## Density of BaMnSb2 (I4/mmm) as a function of biaxial strain in the (001) plane: locating a target value

For BaMnSb2 (I4/mmm), the biaxial strain in the (001) plane is sought at which the density equals 6.11 g/cm³ within 0.01 g/cm³. The search uses PBEsol as implemented in VASP. It should be borne in mind that the workflow permits runs at 0, +1, +2 and +3 % alone.

The search begins at 0 %, where the value is 6.29 g/cm³. The value so far is too high. Since stretching a crystal usually lowers its density, the next setting lies on the side this indicates, and +1 % gives 6.23 g/cm³.

The last two points, joined by a straight line, meet the target at around +3.0 %. Taking the nearest available setting, +3 %, the result is 6.11 g/cm³. With this the target of 6.11 g/cm³ is met to within tolerance, and no further runs are needed.